The question here is which of 10 crystals of two elements reaches a mean nearest-neighbour distance of 1.7367 Å, give or take 0.0400 Å. We calculated the mean nearest-neighbour distance one candidate at a time, using SevenNet-l3i5+D3(BJ) in SevenNet. Here is the mean atomic mass of each candidate, which is known before the search starts.

| candidate | mean atomic mass (u) |
|---|---|
| CdCl2 (P-3m1) | 61.10 |
| SnO2 (CdI2 type) | 50.24 |
| SnC (wurtzite) | 65.36 |
| SnSe2 (CdI2 type) | 92.22 |
| Rb2S (P6_3/mmc) | 67.67 |
| GeO2 (rutile) | 34.88 |
| ZnSe (P6_3mc) | 72.18 |
| GeO2 (P6_222) | 34.88 |
| CoGe (P2_13) | 65.78 |
| GeO2 (P6_422) | 34.88 |

Previous results for crystals of two elements suggest that the mean atomic mass and the mean nearest-neighbour distance tend to rise together: a higher mean atomic mass mostly means a larger mean nearest-neighbour distance. We let this guide our choice. The first candidate is Rb2S, and its mean nearest-neighbour distance comes out as 3.3398 Å. The value is above the target, so we picked GeO2 (P6_222), which has a lower mean atomic mass (34.88 u). Its result is 1.7450 Å. So this is the crystal we were looking for.